I wanted to know at which biaxial strain in the (10-10) plane the density of Nb2AlC (P6_3/mmc) reaches 6.91 g/cm³, within 0.02 g/cm³. I answered this with calculations using PBEsol in VASP. I can only run the calculation at the following settings: -4.5, -3, -1.5 and 0 %.

The first run, at 0 %, gives 6.53 g/cm³. So far the value is too low. Since stretching a crystal usually lowers its density, I moved to -1.5 %, which gives 6.66 g/cm³. The linear estimate from the last two runs is about -4.4 %. I used -4.5 %, the nearest setting available, and it gives 6.91 g/cm³. The result meets the target of 6.91 g/cm³ within the tolerance, so the search ends after three runs.